**The volume per atom of AlGaSbAs (P3m1) as a function of biaxial strain in the (0001) plane**

This exercise finds the biaxial strain in the (0001) plane giving AlGaSbAs (P3m1) a volume per atom of 26.0 Å³, within 0.1 Å³. All runs are PBE calculations in GPAW. The choice of settings is limited to -1.6, -0.8, 0, +0.8 and +1.6 %.

We start at 0 % and obtain 26.7 Å³.
So far the result is too high. We know that stretching a crystal usually gives it more volume. This points to −1.6 % as the next setting, which gives 26.0 Å³.
The result lies within the tolerance, and the target of 26.0 Å³ is met after two runs.